At which biaxial strain in the (110) plane does the band gap of SrF2 (fluorite) reach 10.03 eV, within 0.01 eV? Calculations with G0W0@PBE in VASP 6.6.1 answer this. Before these calculations, the structures had been relaxed with PBEsol. Runs can only be done at -2, -1, 0, +1 and +2 %.

A first run at -1 % gives 10.21 eV. This is above the target, and one run cannot tell which way to move. A second run at 0 % gives 10.18 eV. The target is still ahead in the same direction. The next run is at +1 %. It gives 10.10 eV. Drawing a straight line through the last two results puts the target near +1.9 %. The next run is at +2 %, the nearest setting available, and gives 10.03 eV. That meets the target within the tolerance, so the search finishes with four runs.